Calculations with PW91 in GPAW 26.7.0 show at which pressure the band gap of ScTaGe2O6 (Fm-3m) comes to 1.78 eV, within 0.01 eV. The calculations can be done at 0, 4, 8, 12 and 16 GPa only.

The first run, at 0 GPa, gives 1.61 eV. The search started from an extreme setting. That run gave a value that was too low. All remaining settings therefore lie on one side. The next choice was 8 GPa, which gave 1.73 eV. By a linear estimate from the last two runs, the target lies near 11.3 GPa. The closest setting is 12 GPa. Its result is 1.78 eV. This is within the tolerance, and the search ends.

Each run is listed in the table below, in sequence.

| pressure (GPa) | band gap (eV) |
|---|---|
| 0 | 1.61 |
| 8 | 1.73 |
| 12 | 1.78 |